This entry documents a search for the share of Zn replaced by Cd at which ZnSe (zinc blende) attains a maximum zone-centre vibration frequency of 180.35 cm⁻¹ (tolerance 2.00 cm⁻¹), using PET-OMAD-S in UPET 0.3.1. Results exist for the settings 0, 25, 50, 75 and 100 % only. Intermediate settings were not computed.

The first run, at 75 %, gives 194.60 cm⁻¹. This is above the target. Since one run does not show which direction to take, a second run is made at 100 %, giving 181.65 cm⁻¹. As the result falls within the tolerance, the search is complete.